# Searching among crystals of three elements for a given band gap

There are 13 crystals of three elements to choose from. We want one whose band gap is 4.9 eV, within 0.2 eV, and we calculate one candidate at a time with RPBE in SIESTA. The crystal structures were relaxed beforehand with PBEsol, a different method from the one used for these values.

Each candidate comes with a known mean atomic mass, as listed here.

| candidate | structure | mean atomic mass (u) |
|---|---|---|
| Co2PtRh | R-3m | 103.96 |
| Ga3InO6 | Cm | 42.00 |
| CrMoSi2 | P2_1 | 51.03 |
| TiTaC2 | P4/mmm | 63.21 |
| Hf3AlN | Cmcm | 115.29 |
| ZnPbSe2 | R-3m | 107.63 |
| Mg5HgS6 | P3m1 | 42.87 |
| WSnO4 | Pnna | 61.09 |
| Al5GaN6 | P3m1 | 24.06 |
| NiRuSi4 | R-3m | 45.35 |
| BaZnF4 | Cmc2_1 | 46.45 |
| ZnCo2S4 | spinel | 44.50 |
| Si3GeO8 | P3 | 23.74 |

Among crystals of three elements, a higher mean atomic mass has mostly gone with a smaller band gap in earlier results. This helps us decide which candidate to try.

We begin with Co2PtRh. Its band gap comes out as 0.0 eV.

That is too low, so next we pick a crystal with a lower mean atomic mass: Al5GaN6, at 24.06 u. It gives 3.7 eV.

We are below the target, so the next crystal should have a lower mean atomic mass. Si3GeO8 fits, with 23.74 u, and gives 5.0 eV.

That is close enough to 4.9 eV, and the search ends with this crystal.